Task: among 11 films with (001) faces, locate one whose work function lies within 0.08 eV of 5.56 eV. Each candidate gets its own WC calculation in SIESTA 5.4.2.

Earlier calculations supply the mean nearest-neighbour distance of the candidates. They appear in the following table.

| candidate | crystal structure | film | mean nearest-neighbour distance (Å) |
|---|---|---|---|
| AgW2(001) | Fmmm | 13.9 Å | 2.706 |
| NiCu(001) | P4/nmm | 14.1 Å | 2.450 |
| W3Mo2Si10(001) | Fmmm | 11.3 Å | 2.546 |
| Cu3AgPt(001) | – | 13 Å, Ag at the surface | 2.562 |
| FeCo(001) | Cmme | 7.9 Å | 2.376 |
| ZrHfAg(001) | – | 12 Å, Hf at the surface | 2.949 |
| VNi2(001) | Immm | 3.8 Å | 2.491 |
| NiCu3Pt(001) | – | 13 Å, Ni at the surface | 2.461 |
| NiGe(001) | Pnma | 8.5 Å | 2.347 |
| Mg3Cu2O5(001) | – | 10 Å, Cu at the surface | 2.109 |
| SrSi2(001) | P4_332 | 6.5 Å | 2.629 |

Among films with (001) faces, a larger mean nearest-neighbour distance mostly goes with a smaller work function, according to earlier results. The search uses this to pick candidates.

Cu3AgPt(001) goes first, with a work function of 4.08 eV.

Since the value is too low, we try Mg3Cu2O5(001), which has a smaller mean nearest-neighbour distance (2.109 Å). Result: 5.53 eV.

This crystal is the one the search looks for, so it stops here.